For a set of 12 crystals that contain tellurium, the task is to find one with a volume per atom of 28.40 Å³, within 0.20 Å³. Candidates are calculated one by one with bond-order in LAMMPS 22 Jul 2025. The candidates and their known mean atomic masses are listed in the table.

| candidate | mean atomic mass (u) |
|---|---|
| Zn4CdTe5 (R3m) | 101.2 |
| Cd4Te3Se (Pm) | 113.9 |
| ZnCd3Te4 (Cm) | 114.1 |
| Zn3CdTe4 (P3m1) | 102.4 |
| Zn5CdTe6 (P31m) | 100.4 |
| Cd3TeSe2 (Cmc2_1) | 103.8 |
| ZnCd4Te5 (Imm2) | 115.3 |
| Cd2TeSe (Ima2) | 107.8 |
| Cd5Te4Se (I-4) | 115.1 |
| ZnCdTe2 (Pmc2_1) | 108.2 |
| Cd4Te3Se (P3m1) | 113.9 |
| ZnCdTe2 (Pmn2_1) | 108.2 |

For crystals that contain tellurium, earlier results show that a higher mean atomic mass mostly goes with a larger volume per atom, and the choice of candidates followed this trend. For the first candidate, Cd2TeSe, the result is 30.62 Å³. The value lies above the target. The next candidate, Zn5CdTe6, has a lower mean atomic mass of 100.4 u and gives 28.41 Å³. The search stopped here, since this crystal gives the required value within the tolerance.